Using MACE-MPA-0+D3(BJ) in MACE 0.3.16, we search for the biaxial strain in the (001) plane at which the mean nearest-neighbour distance of W2Se3S (Pmn2_1) equals 2.4633 Å, give or take 0.0007 Å. Since calculations could be done at -2.25, -1.5, -0.75 and 0 % only, the question must be answered among these values.

At 0 %, the starting point, the result is 2.4784 Å. At present the result is too high. We know that stretching a crystal usually moves its atoms apart, and this points towards -0.75 %. That setting gives 2.4729 Å.

Drawing a straight line through the last two results, we expect the target near -2.06 %. We therefore run at -2.25 %, the closest available setting, and obtain 2.4636 Å. The result is therefore acceptable and no further runs are needed.